## Finding a target band gap among crystals that contain zinc

Our goal is a band gap of 1.24 eV, within 0.06 eV, among 10 crystals that contain zinc. We run G0W0@LDA in ABINIT 10.8.3 on one candidate at a time. We did not relax the structures with the same method. They had already been relaxed with PBEsol.

For every candidate, the mean atomic mass is known beforehand and listed here.

```
candidate,mean atomic mass (u)
Na2MgZnAs2 (P-4m2),47.58
Zn2TeS (P-4m2),72.60
ZnTe (P6_422),96.49
ZnCd2SeS2 (P3m1),72.22
Zn3SeS2 (P3m1),56.54
LiZnN (half-Heusler),28.78
RbZnF3 (cubic perovskite),41.57
CdZnS2 (P3m1),60.48
Zn2TeSe (P3m1),84.33
CaZn2P2 (P-3m1),46.56
```

Earlier results for crystals that contain zinc show that those with a higher mean atomic mass mostly have a smaller band gap. We use this to guide the choice.

Our first candidate, RbZnF3, gives a band gap of 7.59 eV. Since the result is too high, the next candidate should have a higher mean atomic mass. We take ZnTe (96.49 u) and get 0.95 eV. Too low. We pick Zn2TeSe, whose mean atomic mass is lower at 84.33 u, and obtain 1.17 eV. Fitting a straight line to the last two results gives a mean atomic mass of about 80.46 u. The best match left is Zn2TeS (72.60 u), which comes out at 1.68 eV. After four runs, the search ends without a match. Going by the results so far and the rule we used to choose candidates, the crystal we want should have a mean atomic mass between 72.60 u and 84.33 u, but none of the untried candidates falls in that range. The closest result was the one for Zn2TeSe, at 1.17 eV.